The question is which of 10 crystals of space group C2/m that contain nitrogen has a density equal to 6.895 g/cm³ to within 0.300 g/cm³. Candidates are calculated one after another with PET-MAD-S 1.6, using UPET 0.3.1. The mean atomic mass of each candidate is already known and is listed below.

| candidate | mean atomic mass (u) |
|---|---|
| ZnCd2C3N6 | 34.19 |
| WMoN2 | 76.95 |
| Sc4InN5 | 36.47 |
| Zr2Hf3N5 | 78.80 |
| TiTaNbN3 | 60.62 |
| ZrTa2N3 | 82.52 |
| YSc4AlN6 | 31.65 |
| Ti2NbVN4 | 36.95 |
| YAl5N6 | 25.65 |
| Ti5SnN6 | 36.84 |

Among crystals of space group C2/m that contain nitrogen, a higher mean atomic mass has mostly gone with a higher density in earlier results. The next candidate is chosen on this basis. Run 1, ZrTa2N3: 12.245 g/cm³. The value is too high. Ti5SnN6, with its lower mean atomic mass of 36.84 u, is calculated next and yields 6.068 g/cm³. From a linear estimate, the target corresponds to a mean atomic mass near 42.96 u. Ti2NbVN4, with 36.95 u, is the nearest remaining choice and gives 6.382 g/cm³. To raise the result, TiTaNbN3 is chosen, whose mean atomic mass is higher (60.62 u). Its value is 9.777 g/cm³. Outcome: no match. Expected range of mean atomic mass, derived from the results so far and the search rule: 36.95 u to 60.62 u. Untried candidates within this range: none. Closest computed value: 6.382 g/cm³, for Ti2NbVN4. Runs performed: four runs.